Finding the biaxial strain in the (001) plane that gives Hf3Ni2Si3 (Cmcm) a chosen density

The density of Hf3Ni2Si3 (Cmcm) depends on the biaxial strain in the (001) plane. We look for the biaxial strain in the (001) plane that gives 9.779 g/cm³, within 0.020 g/cm³. For this we run MACE-MPA-0 calculations in MACE. Only a fixed set of settings is available. These are -1, 0, +1 and +2 %.

A first run at +1 % gives 9.895 g/cm³. Our value is too high. It is known that stretching a crystal usually lowers its density. This points to +2 % as the next setting. With +2 %, the value is 9.767 g/cm³. The result agrees with 9.779 g/cm³ within the tolerance. The search ends after two runs.